The goal is to find, among 10 crystals that contain calcium, a crystal with a formation energy of −2.57 eV/atom. A deviation of 0.07 eV/atom is accepted. The formation energy of each candidate is computed separately with PBEsol in VASP.

The known mean atomic mass of each candidate is given in the following table.

| candidate | structure | mean atomic mass (u) |
|---|---|---|
| CaCuBi | half-Heusler | 104.2 |
| CaMnO2 | P4/mmm | 31.8 |
| CaAgPt4 | Cmmm | 154.7 |
| CaZrN2 | R-3m | 39.8 |
| CaN2 | I4/mmm | 22.7 |
| CaEuBi | I4/mmm | 133.7 |
| Ca4AgAuO6 | C2/m | 46.8 |
| SrCaSn | Pnma | 82.1 |
| CaMgMn2Bi4 | Pmm2 | 126.3 |
| Ca3Nb2SnO9 | P-3m1 | 37.9 |

For crystals that contain calcium, earlier results link the mean atomic mass and the formation energy. Where the mean atomic mass is higher, the formation energy is mostly higher. This guides the selection.

First, CaEuBi is calculated. The result is −0.80 eV/atom. The value is above the target. The next candidate needs a lower mean atomic mass. Ca3Nb2SnO9 has 37.9 u and gives −2.62 eV/atom. This matches the target of −2.57 eV/atom within the tolerance. It is the crystal that was sought.